Adjusting biaxial strain in the (001) plane to reach a target density in NaFeO2 (C2/m)

Calculations at the PBEsol level in Quantum ESPRESSO are used here to find at which biaxial strain in the (001) plane the density of NaFeO2 (C2/m) equals 4.44 g/cm³, within 0.01 g/cm³. Runs are possible only at the following settings: -2, -1, 0, +1 and +2 %.

The first run, at 0 %, gives 4.38 g/cm³.

Our value at this stage is too low, and stretching a crystal usually lowers its density. The next setting is therefore -1 %, with a result of 4.45 g/cm³.

With this result inside the tolerance, no further runs are needed.